At which share of Hf replaced by Ti does the mean nearest-neighbour distance of Hf4ZnAu (C2/m) reach 2.752 Å, within 0.005 Å? Calculations with PBEsol in Quantum ESPRESSO 7.5 are used to answer this question. Within this study, a crystal can be computed at 0, 25, 50, 75 and 100 % only.

At 50 %, the starting point, the calculation returns 2.787 Å. Because the value is above the target and its trend is not yet known, the next run is placed at 75 %. It gives 2.764 Å.

The step helped but fell short, so the setting is pushed on to 100 %, giving 2.752 Å. The result falls within the tolerance, which concludes the search.